The question is which of 11 crystals of space group Pm has an effective hole mass equal to 0.604 mₑ to within 0.060 mₑ. Candidates are calculated one after another with PBEsol, using Quantum ESPRESSO 7.5. The candidates and their band gap, as obtained in earlier calculations:

```
candidate     band gap (eV)
AlIn3P4                1.10
YScAl2N4               2.32
Al3InAs4               1.12
ZrHfSiGeO8             2.49
Al6GaInN8              2.43
Al3InN4                2.06
AlGa2BN4               2.90
Sc3Al3B2N8             1.94
ScInN2                 1.44
AlGa2InAs2P2           0.88
Al3InP4                1.45
```

In earlier results for crystals of space group Pm, crystals with a larger band gap mostly also had a larger effective hole mass, and this is used to direct the search.

The first candidate is Al3InAs4. Its effective hole mass is 0.211 mₑ. To raise the result, ScInN2 is chosen, whose band gap is larger (1.44 eV). Its value is 0.576 mₑ. This is the crystal that was looked for. No further candidates are examined.